Target: a maximum gap near the Fermi level of 1.53 eV, within 0.10 eV. Candidates: 14 germanium-doped crystals. Method: LDA in VASP 6.6.1, one candidate per run. For each candidate, the change in volume per atom from earlier calculations is as follows:

\begin{tabular}{lrrr}
\hline
candidate & crystal structure & defect & change in volume (\%) \\
\hline
GaIn5P6 & Pm & Ge-doped, cell of 24 atoms & -0.69 \\
Al5Ga3N8 & Cm & Ge-doped, cell of 32 atoms & 1.11 \\
Mg3P2 & Ia-3 & Ge-doped, cell of 40 atoms & 0.88 \\
GaAlN2 & P-4m2 & Ge-doped, cell of 32 atoms & 5.32 \\
Ag2SiTeO6 & R3 & Ge-doped, cell of 40 atoms & 1.07 \\
GaAlAs2 & R3m & Ge-doped, cell of 28 atoms & 0.23 \\
Mg2SiSnN4 & I-4 & Ge-doped, cell of 32 atoms & 1.25 \\
LiAsO3 & R-3 & Ge-doped, cell of 40 atoms & 0.13 \\
Mg2NbAlO6 & R3 & Ge-doped, cell of 40 atoms & 0.81 \\
ZnAlInS4 & I-4 & Ge-doped, cell of 35 atoms & -0.62 \\
Al3Ga2Sb5 & R3m & Ge-doped, cell of 30 atoms & -1.50 \\
Mg2AlGa3O8 & Imm2 & Ge-doped, cell of 28 atoms & 1.63 \\
V3Bi3N8 & Pm & Ge-doped, cell of 28 atoms & -5.57 \\
MgZnSi2O6 & R3 & Ge-doped, cell of 40 atoms & 1.26 \\
\hline
\end{tabular}

The choice draws on earlier results for germanium-doped crystals: there, a larger change in volume per atom usually comes with a larger maximum gap near the Fermi level. For Ge-doped LiAsO3, the first candidate, the maximum gap near the Fermi level comes out as 3.81 eV. Above the target. Next is Ge-doped V3Bi3N8, whose change in volume per atom is smaller at -5.57 %, giving 0.40 eV. The value falls short of the target, which points to a larger change in volume per atom. Ge-doped Al3Ga2Sb5, with -1.50 %, gives 0.50 eV. A larger change in volume per atom should raise the result, so Ge-doped ZnAlInS4 (-0.62 %) follows and gives 1.49 eV. This crystal is the one sought, and the search ends.